At which share of N replaced by P does the density of WN (WC type) come to 16.277 g/cm³, within 0.200 g/cm³? This question is answered here with PET-MAD-S 1.6 calculations in UPET 0.3.1. Only the settings 0, 33.3, 66.7 and 100 % were available for the runs.

A first run was made at 33.3 % and gave 14.136 g/cm³. The result is below the target, but with only one run it is not clear in which direction to change the setting, so I ran a second calculation at 100 %, giving 12.286 g/cm³. The last step went in the wrong direction, so the next run was made on the other side at 0 %, which gives 16.212 g/cm³. Since this result lies within the tolerance, the search was complete after three runs.